## Matching a set elastic constant C44 within a group of crystals that contain nitrogen

Which of 9 crystals that contain nitrogen has an elastic constant C44 of 61.01 GPa, within 5.00 GPa? The elastic constant C44 is calculated with MACE-MPA-0 in MACE, one candidate at a time.

The table lists the formation energy of every candidate, as known from earlier calculations.

```
candidate    structure  formation energy (eV/atom)
Zn2Ni3Pd3N2       P4mm                     −0.0158
Ti3W3C2N4         P3m1                     −0.8170
NbV4N5            R-3m                     −1.0156
Ga2In5N7           R3m                     −0.0571
Nb3CrMoN5         P3m1                     −0.7681
Ti3InN4          Pm-3m                     −1.0552
TaNb5N6          P-6m2                     −1.1035
YSc2Ga2N5         R-3m                     −1.0940
ZrHf2TiC2N2     P4/mmm                     −1.4014
```

Earlier results for crystals that contain nitrogen show that those with a higher formation energy mostly have a lower elastic constant C44. This guides the choice. The first run, for NbV4N5, gives 129.17 GPa. Too high, hence Ga2In5N7, with formation energy −0.0571 eV/atom, which is higher. It gives 45.47 GPa. Too low. Next is Nb3CrMoN5, whose formation energy is lower (−0.7681 eV/atom). Result: 83.04 GPa. After three runs, the search ends without a match for 61.01 GPa. By the results and the guiding rule, the formation energy should fall between −0.7681 eV/atom and −0.0571 eV/atom. No untried candidate has a formation energy there. The nearest result was that of Ga2In5N7, at 45.47 GPa.